Which of the crystals of space group Pmm2 has the mean nearest-neighbour distance we want

Here's the question. We have 15 crystals of space group Pmm2. Which one has a mean nearest-neighbour distance of 2.5332 Å, within 0.0300 Å? We calculate the mean nearest-neighbour distance with PBE in VASP 6.6.1, one candidate at a time.

We don't have to calculate the mean atomic mass. It's already known for every candidate:

| candidate | mean atomic mass (u) |
|---|---|
| TaMoN2 | 76 |
| Ca2ZrTiO6 | 32 |
| Mg2Zn2TeS3 | 50 |
| TiNbCu2 | 67 |
| InBSbP | 70 |
| GaB3Sb4 | 74 |
| HfTiPb2Se6 | 111 |
| ZnSnSbP | 84 |
| TaAlPb2O6 | 72 |
| CsGaSO | 63 |
| TiCdSeC | 63 |
| GaIn3Sb3As | 107 |
| YZr2Hf | 112 |
| Al3Ru2W3 | 104 |
| Zr2SnPbO6 | 60 |

We look at earlier results for crystals of space group Pmm2. Those with a higher mean atomic mass mostly show a larger mean nearest-neighbour distance. So we choose with that in mind. The first run is YZr2Hf, and it gives 3.1880 Å. Too high. So next we want a lower mean atomic mass. That's TiCdSeC, at 63 u. It gives 2.1921 Å. Too low. So next we want a higher mean atomic mass. That's ZnSnSbP, at 84 u. It gives 2.5341 Å. So this is the crystal we were looking for.